### Which strain along [010] under uniaxial stress gives the volume per atom we want for TaPO4 (Cmmm)

For TaPO4 (Cmmm) we search for the strain along [010] under uniaxial stress that gives a volume per atom of 9.610 Å³ within 0.010 Å³. Each run is a PET-OMAD-S calculation in UPET. Runs are possible only at 0, +1, +2 and +3 %.

The first run, at 0 %, gives 9.543 Å³. The current result is too low. It helps to recall that stretching a crystal usually gives it more volume. Following that, we moved to +2 %, with a result of 9.678 Å³. A straight line through the last two runs reaches the target at about +1.0 %. The nearest setting we can use is +1 %, and it gives 9.609 Å³. This is close enough to the target of 9.610 Å³, and the search stops after three runs.

All runs from the steps above are gathered here in order of execution.

| strain (%) | volume per atom (Å³) |
|---|---|
| 0 | 9.543 |
| 2 | 9.678 |
| 1 | 9.609 |